Searching crystals of space group Pmn2_1 for a given shear modulus

We look among 11 crystals of space group Pmn2_1 for one whose shear modulus is 27.6 GPa, to within 1.0 GPa. Each candidate is calculated separately with PET-OMat-S+D3(BJ) in UPET.

The table lists the mean nearest-neighbour distance of every candidate, taken from earlier calculations.

```
candidate,mean nearest-neighbour distance (Å)
WMoSe3S,2.468
TaIrS4,2.392
BiSbSe2I2,2.873
CsRbPb2I6,3.306
BiSbS2Br2,2.715
Al2AsP,2.382
BiSbS2I2,2.774
In2AsP,2.574
MgMnTe2,2.718
WMoTe2Se2,2.611
In2PBr,2.673
```

In earlier results for crystals of space group Pmn2_1, mean nearest-neighbour distance and shear modulus mostly move in opposite directions: a larger mean nearest-neighbour distance, a lower shear modulus. That tells us where to look. First candidate: MgMnTe2. Its shear modulus comes out at 9.9 GPa. Too low. So next a crystal with a smaller mean nearest-neighbour distance: Al2AsP, whose mean nearest-neighbour distance is 2.382 Å. It gives 42.5 GPa. Join the last two results with a straight line and the target falls at a mean nearest-neighbour distance near 2.536 Å. We take In2AsP, with 2.574 Å, and get 28.2 GPa. That fits, so the search stops with this crystal after three runs.